Target: a formation energy of −2.42 eV/atom, with a tolerance of 0.09 eV/atom, from a pool of 13 crystals that contain copper. We calculate candidates one by one with PBEsol in VASP.

The mean atomic mass of each candidate is already known and listed here.

| candidate | mean atomic mass (u) |
|---|---|
| Mg6CuO7 (R-3m) | 23.0 |
| Sc2CuAgCl8 (P-4) | 45.4 |
| Cs2CoCuF6 (Fm-3m) | 50.2 |
| Ni2CuSn3 (R-3c) | 89.5 |
| Nb4Cu2O11 (C2/m) | 39.7 |
| ScGaCuO4 (R3m) | 34.6 |
| Cu5Au3Sn8 (P-3m1) | 116.1 |
| ZrCu2PbTe4 (Pm) | 117.0 |
| FeCu5Se6 (P3m1) | 70.6 |
| Cu4Au3PdSn4 (Amm2) | 118.9 |
| NbCuSe3 (C2/m) | 78.7 |
| Cu2Ge (P4/nmm) | 66.6 |
| YCuS2 (P-4m2) | 54.1 |

Among crystals that contain copper, a higher mean atomic mass has mostly gone with a higher formation energy in earlier results. That guides which candidate we try.

The first candidate is ScGaCuO4, and its formation energy comes out as −2.10 eV/atom.

Too high, which points to a lower mean atomic mass. Mg6CuO7, at 23.0 u, gives −2.46 eV/atom.

So this crystal is the one we were looking for.